To find which of 14 crystals that contain gallium has an elastic constant C13 of 68.4 GPa within 4.0 GPa, calculations with PET-OMat-S in UPET were carried out candidate by candidate.

Earlier calculations have provided the volume per atom for each candidate. These values are given below.

```
candidate    structure  volume per atom (Å³)
YSc2Ga2N5         R-3m                 11.45
TiGa2Ag          I-4m2                 16.76
Ga2TeS            R-3m                 22.26
Ga5PtW2         P4/mmm                 15.76
CaZn3Ga           I4mm                 19.48
Hf6Ga2W          P-62m                 20.42
La2AlGaO6       P4/mmm                 11.54
GaN           wurtzite                 11.75
GaAlAs2            R3m                 23.68
GaPt2            P-62m                 15.26
Y2Ga8Cu         P4/mmm                 18.96
Ga2In3As2P3        R3m                 25.40
TaGaSi          P3_212                 15.74
Y2ScGaN4          R-3m                 12.67
```

Among crystals that contain gallium, a larger volume per atom has been found in earlier results to go mostly with a lower elastic constant C13, and the choice of candidates was guided accordingly.

First, YSc2Ga2N5 was calculated, yielding an elastic constant C13 of 86.0 GPa. The target having been exceeded, GaPt2 was chosen for its larger volume per atom of 15.26 Å³. Its calculation gave 160.3 GPa. For GaPt2, the value departed from the target, showing that the volume per atom is not all that matters. The search went on. A crystal with a larger volume per atom was needed after this high value, and Ga2In3As2P3, at 25.40 Å³, was calculated, giving 29.8 GPa. Drawing a straight line through the last two results gives a volume per atom of about 22.40 Å³. Calculation of Ga2TeS, the nearest remaining candidate at 22.26 Å³, yielded 43.7 GPa. The two most recent results, joined by a straight line, point to a volume per atom of roughly 16.68 Å³. TiGa2Ag, with 16.76 Å³, is the nearest remaining candidate, and its calculation gave 71.8 GPa. With this, the sought crystal was found after five runs in total.